### Target in-plane stress for W3MoSi8 (P2/m): a search over biaxial strain in the (010) plane

The aim is to find the biaxial strain in the (010) plane at which W3MoSi8 (P2/m) has an in-plane stress of -10.3 GPa, to within 2.0 GPa. I use r2SCAN in GPAW. Runs are available at -3, -1.5, +1.5 and +3 % and at no other settings.

Starting at +3 %, I get 14.9 GPa.

My current result is too high, and more stretching needs more tensile stress. I therefore chose +1.5 % and obtained 8.1 GPa.

Drawing a straight line through the last two results puts the target near -2.6 %. At -3 %, the nearest setting, I obtain -21.1 GPa.

A linear estimate from the two latest runs gives about -1.3 %. The closest setting I can use is -1.5 %. It gives -9.7 GPa.

It matches the target of -10.3 GPa within the tolerance. Search complete.